**Looking through crystals that contain lithium for the right band gap**

Goal: find a crystal among 10 crystals that contain lithium with a band gap of 3.68 eV ± 0.06 eV. Each candidate gets its own PBEsol run in VASP. Here is the formation energy for each candidate, taken from earlier calculations.

\begin{tabular}{lrr}
\hline
candidate & structure & formation energy (eV/atom) \\
\hline
LiY3TeSeS3 & P-6 & -1.381 \\
Li2GeO3 & Cmc2\_1 & -2.052 \\
LiBrF & I4/mmm & -1.753 \\
Rb2Li2AsBr & R3m & -0.684 \\
Li2ZrPbSe4 & Pmm2 & -1.047 \\
LiHgAs & half-Heusler & -0.345 \\
LiMg7 & Im-3m & 0.001 \\
SrLiAl & P6\_3/mmc & -0.049 \\
LiSc2Pt & Heusler & -0.724 \\
LiBiO3 & R32 & -1.290 \\
\hline
\end{tabular}

Guide for the choice: in earlier results for crystals that contain lithium, those with a higher formation energy mostly have a smaller band gap.

1. Starting with LiY3TeSeS3, the calculated band gap is 1.56 eV.
2. That's too low, so next is a crystal with a lower formation energy: Li2GeO3, at −2.052 eV/atom. It gives 3.67 eV.

That matches the target of 3.68 eV, and the search is done after two runs.